The search covers 11 crystals that contain sulfur for a formation energy of -0.482 eV/atom, within 0.030 eV/atom. Each candidate is run separately with PET-OMat-S+D3(BJ) in UPET 0.3.1.

From earlier calculations, the candidates have the following volumes per atom:

\begin{tabular}{lrr}
\hline
candidate & structure & volume per atom (Å³) \\
\hline
MgZn2Cd3S6 & P3m1 & 22.713 \\
InSbTe2S & R3m & 28.370 \\
Zn2HgSe2S & Imm2 & 23.647 \\
VSnS4 & P3m1 & 19.946 \\
CdAg2SnS4 & I-42m & 24.144 \\
WMoS4 & P-6m2 & 17.556 \\
Ga4TeSe2S & P3m1 & 24.972 \\
ZrSnS4 & P3m1 & 22.380 \\
PtS2 & CdI2 type & 17.249 \\
Hg4Te3S & P-43m & 32.740 \\
In4Cu4Te3SeS4 & P1 & 24.358 \\
\hline
\end{tabular}

Earlier results for crystals that contain sulfur show that a larger volume per atom mostly goes with a higher formation energy, which guides the choice.

First up is MgZn2Cd3S6, at -0.859 eV/atom. Since the result falls short of the target, the next candidate is chosen with a larger volume per atom. This is InSbTe2S, with a volume per atom of 28.370 Å³, and its calculation yields -0.228 eV/atom. Linear estimate: a volume per atom of about 26.093 Å³. Nearest remaining candidate Ga4TeSe2S (24.972 Å³), result -0.500 eV/atom. That matches the target of -0.482 eV/atom, so this is the crystal sought, found after three runs.